Sought among 13 films with (110) faces: an ionisation energy of 7.07 eV, within 0.10 eV. Candidates are calculated one at a time with r2SCAN in VASP 6.6.1.

The band gap of the candidates, from earlier calculations:

```
candidate     crystal structure             film  band gap (eV)
Ca2AuBi(110)            Heusler            5.3 Å           0.37
LiCl(110)             rock salt           14.3 Å           5.98
AlInP2(110)               I-42d            6.0 Å           1.03
SrS(110)              rock salt           16.9 Å           2.48
ZnS(110)            zinc blende            3.8 Å           3.34
Si3Sn(110)                 C2/m  3.9 Å, H-capped           3.26
ScAsO4(110)            I4_1/amd            7.1 Å           3.98
In2SbAs(110)              I-42d           13.4 Å           0.82
Ag2O3(110)                 Fdd2           16.2 Å           0.22
TlPbI3(110)                Cmcm           13.1 Å           2.69
CdSe(110)           zinc blende           10.9 Å           1.64
Ga2GeS(110)               I-42d            4.0 Å           1.74
HgS(110)            zinc blende           22.9 Å           0.32
```

For films with (110) faces, earlier results link a larger band gap mostly to a higher ionisation energy. The choice of candidates follows this. Starting with CdSe(110): ionisation energy 5.95 eV. Below the target, so a larger band gap is tried next. Si3Sn(110), at 3.26 eV, gives 5.96 eV. Since the result falls short, the next pick has a larger band gap: LiCl(110) at 5.98 eV, yielding 7.05 eV. This crystal is the one looked for, and the search ends here.